One candidate at a time, the minimum direct gap of 12 crystals that contain aluminium is calculated with LDA (VWN) in FLEUR until one comes to 1.8 eV, within 0.1 eV. All calculations start from structures previously relaxed with r2SCAN.

Each candidate's mean atomic mass is available in advance, as listed here.

| candidate | structure | mean atomic mass (u) |
|---|---|---|
| Al2O3 | R-3c | 20 |
| BaHfAl2O6 | P4/mmm | 47 |
| Al3InO6 | R-3 | 29 |
| AlTlCdTe4 | I-4 | 122 |
| AlAgS2 | I-42d | 50 |
| HfAl2PbO6 | P4/mmm | 54 |
| AlIn2N3 | Immm | 50 |
| BaZrAl2O6 | P4/mmm | 38 |
| AlIn2N3 | I-4m2 | 50 |
| AlInP2 | P-4m2 | 51 |
| Sr2NbAlO6 | P4/mmm | 39 |
| AlCuS2 | P6_3/mmc | 39 |

The choice follows a trend seen in earlier results for crystals that contain aluminium: where the mean atomic mass is higher, the minimum direct gap is mostly smaller.

Starting with AlInP2 gives a minimum direct gap of 1.3 eV. This is too low, so the next candidate has a lower mean atomic mass: BaHfAl2O6, with 47 u. It gives 2.5 eV. Since the value is above the target, a candidate with a higher mean atomic mass follows: AlAgS2, at 50 u. Result: 1.8 eV. This is the crystal that was looked for, after three runs.